### BaTiO3 (R3m): finding the share of Ba replaced by Pb that gives a chosen volume per atom

The question is which share of Ba replaced by Pb gives BaTiO3 (R3m) a volume per atom of 13.14 Å³, to within 0.02 Å³. I answered it with MACE-MPA-0 calculations in MACE. Runs are only available at 0, 33.3, 66.7 and 100 %.

First run at 0 %, result 13.48 Å³. The value from the first run, at the edge of the available settings, is too high. That leaves one direction only, and 33.3 % gives 13.30 Å³.

The last two runs, joined by a straight line, put the target near 63 %. The closest available, 66.7 %, gives 13.13 Å³. Close enough to 13.14 Å³, so that ends the search after three runs.

Every run above is in the table below, in the order it was made.

\begin{tabular}{lr}
\hline
share replaced (\%) & volume per atom (Å³) \\
\hline
0 & 13.48 \\
33.3 & 13.30 \\
66.7 & 13.13 \\
\hline
\end{tabular}